**Finding the strain along [001] under uniaxial stress that gives AlN (rock salt) a prescribed volume per atom**

Calculations with rVV10 in Quantum ESPRESSO 7.5 are used to determine the strain along [001] under uniaxial stress at which the volume per atom of AlN (rock salt) equals 8.56 Å³, within 0.01 Å³. Only a limited set of settings is available for the calculations, namely -1.5, -0.75, 0, +0.75 and +1.5 %.

First, the calculation is carried out at -1.5 %. The result is 8.54 Å³. The next setting is fixed by the observation that stretching a crystal usually gives it more volume. As the present value is too low, the run is made at -0.75 %. It gives 8.56 Å³. This value is accepted, as it lies within the tolerance of the target.